Among 8 crystals of space group C2/m, we seek one whose Young's modulus is 61 GPa, within 1 GPa. Calculations with rVV10 in the unnamed plane-wave code check the candidates one at a time. Earlier calculations supply one number per candidate: its formation energy. The table gives these numbers.

```
candidate   formation energy (eV/atom)
SnPb3Se4                         -0.36
CdNiCl4                          -1.04
Ge3As2P                          -0.02
Al2Se5                           -0.57
NbBr3O                           -1.67
Ga2Se2S3                         -0.43
TiSn2Te2S4                       -0.54
GePb3Se4                         -0.32
```

Among crystals of space group C2/m, a higher formation energy mostly goes with a higher Young's modulus, according to earlier results. The search uses this to pick the next candidate.

First up is TiSn2Te2S4, with a Young's modulus of 40 GPa.

To bring the value up, we need a higher formation energy. Ge3As2P has -0.02 eV/atom and gives 61 GPa.

This crystal is the one that was sought, and the search stops.